Using PBE in VASP 6.6.1, we look for the share of P replaced by Sb at which the mean nearest-neighbour distance of GaP (zinc blende) equals 2.467 Å to within 0.010 Å. For this question the available settings are 0, 25, 50, 75 and 100 %. Intermediate values cannot be run.

The search begins at 50 %, with a result of 2.496 Å.

Too high so far. We need a second point to see the trend, and a run at 25 % gives 2.443 Å.

Between the neighbouring settings 25 % and 50 % the result crosses the target of 2.467 Å, but neither run is within the tolerance. We therefore report the closer one, 25 %, with 2.443 Å. A straight line through the two results suggests the target lies at about 36 %.